**Pressure required for a target lattice parameter a in LiZr2BiSe6 (Pmm2)**

The target is a lattice parameter a of 5.108 Å for LiZr2BiSe6 (Pmm2), within 0.003 Å, and the setting to be found is the pressure. All runs use PBEsol in VASP. Only the settings 0, 0.5, 1, 1.5 and 2 GPa can be used for the calculations.

The search begins at 0 GPa. The result is 5.153 Å. So far the result is too high. It is known that pressure usually shortens the lattice parameters, and this points to 1 GPa as the next setting. That run gives 5.118 Å. A straight line through the last two runs reaches the target at about 1.29 GPa. The nearest available setting is 1.5 GPa, which gives 5.101 Å. The target of 5.108 Å falls between the results of neighbouring settings 1 GPa and 1.5 GPa. Neither of these is within the tolerance, and there is no setting in between, so the search stops here. The closer of the two is 1.5 GPa, with 5.101 Å. On a straight line between the two results, 5.108 Å would be reached at about 1.29 GPa.